The goal is a minimum direct gap of 4.110 eV, within 0.100 eV, among 8 crystals that contain aluminium. The candidates are calculated one by one with r2SCAN in GPAW 26.7.0. For each candidate, the mean nearest-neighbour distance is known from earlier work, and the table below summarises it.

```
candidate,mean nearest-neighbour distance (Å)
AlTlO2 (Fd-3m),2.1339
KAlO2 (Fd-3m),2.1304
ScAlBN3 (P-3m1),1.7579
Sc2AlInN4 (I-4m2),2.1353
AlCd2AuTe4 (I-42m),2.7012
NbAlSi2O8 (I-4m2),1.6831
SrAl2B2Se7 (R32),2.1246
LaAlO3 (cubic perovskite),2.0542
```

Earlier results for crystals that contain aluminium show that those with a larger mean nearest-neighbour distance mostly have a smaller minimum direct gap, and this guides which candidate to try next.

Starting with AlCd2AuTe4, the minimum direct gap is 0.899 eV.

Because the result is too low, we choose ScAlBN3 next, whose mean nearest-neighbour distance of 1.7579 Å is smaller. Its value is 1.472 eV.

Below target. A candidate with a smaller mean nearest-neighbour distance is taken: NbAlSi2O8, mean nearest-neighbour distance = 1.6831 Å, giving 4.016 eV.

This crystal therefore fulfils the search, which ends after three runs.